We search for the pressure at which the mean nearest-neighbour distance of SrAl2SnO6 (I-42m) reaches 1.9654 Å within 0.0009 Å, computing each run with PBEsol in VASP. The setup permits runs at 0, 2, 4 and 6 GPa. No intermediate or further settings enter the calculation.

We start at 0 GPa and obtain 1.9826 Å. The current value is too high. Since pressure usually brings the atoms closer together, the search moves to 2 GPa, which gives 1.9766 Å. Drawing a straight line through the last two results, we expect the target at about 5.7 GPa. The run at 6 GPa, the nearest setting, yields 1.9653 Å. The result meets the target of 1.9654 Å within the tolerance, so the search stops here.

The table below lists all runs described above, in the order in which we make them.

```
pressure (GPa)	mean nearest-neighbour distance (Å)
0	1.9826
2	1.9766
6	1.9653
```